## Identification among crystals of three elements of a crystal with a given minimum direct gap

Which of 10 crystals of three elements has a minimum direct gap of 1.810 eV, to within 0.100 eV? Candidates are calculated one after another with WC in FLEUR. The structural parameters on which these values rest were obtained in an earlier relaxation with r2SCAN.

The following table lists the candidates together with their mean atomic mass, which is already known.

```
candidate	mean atomic mass (u)
YScO3 (R3c)	36.4
Ca4TeSe3 (Pm-3m)	65.6
ScGaN2 (Pmmn)	35.7
TaCuN2 (R-3m)	68.1
InBN2 (P-4m2)	38.4
CuAgS (Cmcm)	67.8
Sr3Zr2O7 (I4/mmm)	46.4
MgHfN2 (R-3m)	57.7
TlGeI3 (R3m)	131.5
AlInAs2 (P-4m2)	72.9
```

Earlier results for crystals of three elements show that those with a higher mean atomic mass mostly have a smaller minimum direct gap. This trend guides the choice of the next candidate. The initial calculation, for AlInAs2, returns 0.563 eV. This lies below the target. With its lower mean atomic mass of 46.4 u, Sr3Zr2O7 is calculated next and gives 3.367 eV. Linear estimation from the two latest results points to a mean atomic mass near 61.1 u. The remaining candidate closest to this is MgHfN2 (57.7 u), for which the result is 2.251 eV. A straight line through the last two results puts the target at a mean atomic mass of about 62.2 u. Among the remaining candidates, Ca4TeSe3 comes nearest, with 65.6 u, and it gives 1.812 eV. This is close enough to the target of 1.810 eV, and the search concludes with this crystal after four runs.